### Selecting one of the crystals that contain iridium by its density

The question is which of the 11 crystals that contain iridium reaches a density of 11.18 g/cm³ within 0.10 g/cm³. Each candidate gets its own calculation with PET-OMat-S in UPET 0.3.1.

The mean atomic mass of each candidate is already known:

```
candidate            mean atomic mass (u)
LiIn2Ir (Heusler)                  107.20
CuPtIrRu (P4mm)                    137.98
Ir3TeSe5 (Cm)                      122.12
Ni3IrSi4 (Pm)                       60.08
Ni4Pt3IrSi8 (Pm)                    77.31
Ni7IrSi8 (Cm)                       51.73
PdIrSi2 (Pmc2_1)                    88.70
AlNiCuIr (Pmmm)                     85.36
RhIrO4 (Cmmm)                       59.85
Al6PtRh4Ir (P4/mmm)                 80.07
PdPtIr2Si4 (Pm)                     99.78
```

Among crystals that contain iridium, those with a higher mean atomic mass mostly have a higher density. Earlier results show this. The search uses it. The first calculation, for RhIrO4, gives 9.19 g/cm³. The value is too low. So the next pick is Al6PtRh4Ir, whose mean atomic mass is higher, at 80.07 u. It gives 9.66 g/cm³. The result lies below the target. Next is PdPtIr2Si4, with a higher mean atomic mass of 99.78 u. It gives 11.12 g/cm³. This is the crystal that was sought. The search ends.